Determination of the biaxial strain in the (001) plane that yields a prescribed mean nearest-neighbour distance in ZnCdTe2 (Cm)

For ZnCdTe2 (Cm), the biaxial strain in the (001) plane giving a mean nearest-neighbour distance of 2.6803 Å within 0.0020 Å is searched for, using MACE-MPA-0+D3(BJ) as implemented in MACE 0.3.16. The settings considered here are restricted to -3, -1.5, 0, +1.5 and +3 %.

Starting at 0 %, the calculation gives 2.7005 Å.

It is known that stretching a crystal usually moves its atoms apart. With the current value too high, the calculation was therefore repeated at −3 %, which yielded 2.6790 Å.

The result is therefore sufficiently close to the target of 2.6803 Å, and no further runs were needed.